# Locating a chosen minimum direct gap among crystals with the rock-salt structure

We ask which of 9 crystals with the rock-salt structure has a minimum direct gap of 9.23 eV, within 0.20 eV. We compute the minimum direct gap for one candidate at a time with WC in Elk. Before computing these properties, we relaxed each structure with PBEsol. The mean atomic mass is already known for every candidate, as listed below.

| candidate | mean atomic mass (u) |
|---|---|
| LiCl | 21.20 |
| LiBr | 43.42 |
| PbS | 119.63 |
| LiI | 66.92 |
| SrO | 51.81 |
| LiF | 12.97 |
| NaF | 20.99 |
| BaO | 76.66 |
| RbCl | 60.46 |

Previous results on crystals with the rock-salt structure indicate that the minimum direct gap is mostly smaller where the mean atomic mass is higher. The search relies on this trend.

Our first candidate, NaF, yields 6.22 eV.

The result undershoots. A lower mean atomic mass should help, so we take LiF (12.97 u). It returns 9.12 eV.

This crystal is therefore the one sought, and the search ends.